Volume per atom of VGaO4 (Cmmm) as a function of pressure

The target is a volume per atom of 10.319 Å³ for VGaO4 (Cmmm), within 0.040 Å³. The setting to vary is the pressure. Each run uses SevenNet-l3i5 in SevenNet. Runs are possible only at 0, 5, 10 and 15 GPa.

We begin at 10 GPa and get 9.764 Å³.

The result is too low. Recall that pressure lowers the volume per atom. We therefore try 0 GPa and get 10.291 Å³. This meets the target 10.319 Å³. No further runs are needed.